We seek the biaxial strain in the (001) plane at which Hf6C5 (C2/m) has a density of 12.95 g/cm³, within 0.02 g/cm³. The calculations use LDA in SIESTA 5.4.2. We can run the calculation at 0, +0.8, +1.6 and +2.4 %, and at no other setting.

The search begins at 0 %. This gives 13.10 g/cm³. The value so far is too high. We know that stretching a crystal usually lowers its density. The next setting is therefore +1.6 %. It gives 12.80 g/cm³.

A linear estimate puts the target at about +0.80 %. The closest setting we can use is +0.8 %. This yields 12.95 g/cm³. That lies within the tolerance. The search took three runs.